Picking one of the films with (11-20) faces by its electron affinity

Among 11 films with (11-20) faces, one with an electron affinity of 3.90 eV is wanted. Results within 0.09 eV count as a match. The electron affinity comes from PW91 calculations in GPAW 26.7.0, done for one candidate after another. These calculations start from structures that had already been relaxed with PBEsol. The table below lists the band gap of each candidate. These values come from earlier calculations.

| candidate | crystal structure | film | band gap (eV) |
|---|---|---|---|
| In3AsP2(11-20) | P3m1 | 10.5 Å | 0.97 |
| ZnCdSe2(11-20) | P3m1 | 8.3 Å | 1.79 |
| ZnCdHgSe3(11-20) | P3m1 | 4.2 Å | 1.73 |
| Ga2AsP(11-20) | R3m | 3.9 Å | 1.76 |
| Al2GaAsP2(11-20) | P3m1 | 7.8 Å | 1.22 |
| MgTiNi2Bi2(11-20) | R3m | 4.3 Å | 0.29 |
| BaCaF4(11-20) | R-3m | 10.3 Å | 5.38 |
| In3As2P(11-20) | P3m1 | 8.5 Å | 0.99 |
| Al2SbP(11-20) | R3m | 8.2 Å | 0.93 |
| GaInBP3(11-20) | P3m1 | 7.5 Å | 0.96 |
| Li2HCl(11-20) | R-3m | 5.0 Å | 3.36 |

We use a trend to guide the search. For films with (11-20) faces, earlier results link a larger band gap to a smaller electron affinity in most cases.

First, Ga2AsP(11-20) is calculated. The result is 3.55 eV.

Since the value is too low, the search moves to a smaller band gap. The next candidate is Al2GaAsP2(11-20), with 1.22 eV. It gives 4.30 eV.

The last two results define a straight line. On this line, the target lies at a band gap of about 1.51 eV. The next candidate is ZnCdHgSe3(11-20), with 1.73 eV. It gives 3.93 eV.

The target of 3.90 eV is met within the tolerance. The search over crystals took three runs.